Which strain along [110] under uniaxial stress gives CsSnIBr2 (P4/mmm) a band gap of 0.488 eV within 0.005 eV? Calculations with PBE in VASP 6.6.1 answer this. No settings other than -2, -1, 0, +1 and +2 % can be run.

At 0 %, the first calculation yields 0.474 eV. This is too low, and one run does not show which way to go. A second run at +2 % gives 0.529 eV. Since the target falls between the values at 0 % and +2 %, +1 % is tried next and gives 0.501 eV. Between the neighbouring settings 0 % and +1 %, the result crosses 0.488 eV, but neither setting lands within the tolerance. The nearest result is 0.501 eV, at +1 %. Interpolating linearly between the two gives about +0.5 % for the target.